Locating the biaxial strain in the (001) plane at which Rb2S (antifluorite) reaches the wanted maximum zone-centre phonon frequency without LO shift

Goal: find the biaxial strain in the (001) plane at which the maximum zone-centre phonon frequency without LO shift of Rb2S (antifluorite) reaches 144.0 cm⁻¹, within 0.7 cm⁻¹. We run PBE calculations in VASP. We can run the calculations only at -3, -2, -1 and 0 %.

We begin with 0 %, which yields 134.8 cm⁻¹. The first run sits at an end of the available settings and comes out too low. That leaves settings on one side only. Next is -1 %, which gives 139.3 cm⁻¹. From the last two runs a straight line gives roughly -2.0 %. We take -2 % as the nearest setting. Result: 143.9 cm⁻¹. That lies close enough to 144.0 cm⁻¹, and the search ends after three runs.

Here are the runs from this entry, in the order they ran.

| strain (%) | max. phonon at Γ, no LO shift (cm⁻¹) |
|---|---|
| 0 | 134.8 |
| -1 | 139.3 |
| -2 | 143.9 |